This section determines the pressure at which AlIn3B2N6 (Cm) attains a lattice parameter c of 7.212 Å, with a tolerance of 0.004 Å. All runs use r2SCAN in VASP. Runs are possible at 0, 2.5, 5 and 10 GPa and at no other setting.

The search starts at 0 GPa, where the value is 7.237 Å.

The current value is too high. Since pressure usually shortens the lattice parameters, the setting should move accordingly. The next run uses 5 GPa. Its value is 7.192 Å.

The last two runs define a straight line. It meets the target at roughly 2.8 GPa, so the next run is at 2.5 GPa. The value is 7.214 Å.

The tolerance is satisfied. The search therefore ends.